# Finding the pressure that gives IrSn2 (fluorite) a specified volume per atom

At which pressure does the volume per atom of IrSn2 (fluorite) come to 21.904 Å³, within 0.030 Å³? Calculations with PW91, carried out in SIESTA 5.4.2, are used to answer this. A run may be performed at each of the settings 0, 1, 2 and 3 GPa, but at no other setting.

The search begins at 0 GPa, where the result is 22.481 Å³. With the value too high, the choice of the next setting follows from physics: pressure lowers the volume per atom. The run at 2 GPa gives 22.102 Å³. A straight line through the last two runs reaches the target at about 3.0 GPa. The nearest available setting is 3 GPa, which gives 21.922 Å³. This lies within the tolerance of the target value, and no further runs are needed.